For GeTe (R3m), which thickness of a film with (11-20) faces gives a surface energy of 0.223 J/m²? A result within 0.004 J/m² counts. We find out with PBE in VASP. Pick from 4.2, 8.4, 12.7 and 16.9 Å. Those are the only settings we can run.

Our first setting is 4.2 Å. It gives 0.164 J/m². The first run sat at one end of the settings, and the value was too low. There is nowhere to go but the other way. So the next run uses 12.7 Å, which gives 0.225 J/m². This is close enough to the target of 0.223 J/m², and we stop after two runs.